## Finding the pressure at which CdS (zinc blende) reaches a target band gap

In this protocol the pressure is varied until the band gap of CdS (zinc blende), calculated with PBEsol in Quantum ESPRESSO 7.5, matches 1.11 eV within 0.01 eV. Within the present set of calculations, the setting can take only the values 0, 2, 4 and 8 GPa, and values in between are not accessible.

A first calculation at 8 GPa gives a value of 1.21 eV.

With the first run placed at the outermost setting and its result above the target, every remaining candidate lies on one side. The next step is 2 GPa, and it gives 1.07 eV.

A straight line through the last two runs reaches the target at about 3.7 GPa. The nearest available setting is 4 GPa, and there the calculation gives 1.13 eV.

Between the neighbouring settings 2 GPa and 4 GPa the result passes the target of 1.11 eV, but neither lies within the tolerance, so no setting is found. The nearest is 4 GPa, which gives 1.13 eV. A linear interpolation between the two results reaches the target at roughly 3.3 GPa.